We want to find the share of Ga replaced by Sn at which Ga3Pt2 (P-3m1) has a lattice parameter a of 4.261 Å, to within 0.003 Å, using PBEsol in GPAW. Only the settings 0, 5.56, 11.11 and 16.67 % are available for runs, so the search is limited to these.

Starting from 11.11 %, the result is 4.291 Å. That is above the target. To see which way the value moves, we also ran at 16.67 % and obtained 4.311 Å. Since the last step took us further from the target, the next run is at 5.56 %, on the opposite side, and gives 4.261 Å. At 5.56 % we obtain 4.261 Å, close enough to 4.261 Å, and the search stops after three runs.